## A survey of crystals of space group P6/mmm for a chosen density

To find which of 16 crystals of space group P6/mmm reaches a density of 19.45 g/cm³ within 0.70 g/cm³, the candidates are calculated one after another with the unnamed plane-wave code at the LDA level. For all candidates the mean atomic mass is available in advance, as the following table shows.

<table>
<tr><th>candidate</th><th>mean atomic mass (u)</th></tr>
<tr><td>YHg2</td><td>163.36</td></tr>
<tr><td>Rb</td><td>85.47</td></tr>
<tr><td>CoSn</td><td>88.82</td></tr>
<tr><td>Mo</td><td>95.95</td></tr>
<tr><td>Ni</td><td>58.69</td></tr>
<tr><td>W</td><td>183.84</td></tr>
<tr><td>B</td><td>10.81</td></tr>
<tr><td>NbB2</td><td>38.18</td></tr>
<tr><td>Be</td><td>9.01</td></tr>
<tr><td>YbB2</td><td>64.89</td></tr>
<tr><td>TaN</td><td>97.48</td></tr>
<tr><td>Ti</td><td>47.87</td></tr>
<tr><td>Se</td><td>78.97</td></tr>
<tr><td>Re</td><td>186.21</td></tr>
<tr><td>Li2Pd</td><td>40.10</td></tr>
<tr><td>Hf</td><td>178.49</td></tr>
</table>

Earlier results for crystals of space group P6/mmm point to a common trend: where the mean atomic mass is higher, the density is mostly higher as well. This relation guided the choice of candidates.

The search starts with B, for which the calculation gives 2.78 g/cm³.

The value lies below the target, which points to a candidate whose mean atomic mass is higher. For Hf, with 178.49 u, the result is 14.37 g/cm³.

As the result falls short of the target, the search turns to a crystal with a higher mean atomic mass, namely Re (186.21 u), and obtains 21.24 g/cm³.

As the result exceeds the target, the search turns to a crystal with a lower mean atomic mass, namely W (183.84 u), and obtains 19.37 g/cm³.

This crystal is therefore the one that was sought, and the search ended there.